The aim was to find the share of Ni replaced by Ru at which the volume per atom of NiSi2 (fluorite) reached 14.300 Å³, within 0.100 Å³. This was answered with PET-OMat-S calculations in UPET. No runs were possible between or beyond the listed settings, which were 0, 50, 75 and 100 %.

At 0 %, the first run gave 13.338 Å³.

After the first run at an extreme setting gave a value that was too low, the search was limited to settings on one side. The result for 50 % was 14.291 Å³.

With this the target was reached within the tolerance. The search took two runs in total.